Which pressure gives B6PN5 (P-6m2) a lattice parameter a of 2.6345 Å, within 0.0010 Å? We address this with r2SCAN+D3(BJ) calculations in VASP. Calculations are available only at 0, 2, 4 and 8 GPa.

The first run, at 0 GPa, gives 2.6456 Å. The current result is too high. It is known that pressure usually shortens the lattice parameters. This points to 2 GPa, which yields 2.6401 Å. Fitting a straight line to the last two points gives roughly 4.0 GPa. The nearest setting we can use is 4 GPa. It returns 2.6350 Å. This agrees with the target within the tolerance, and the search ends.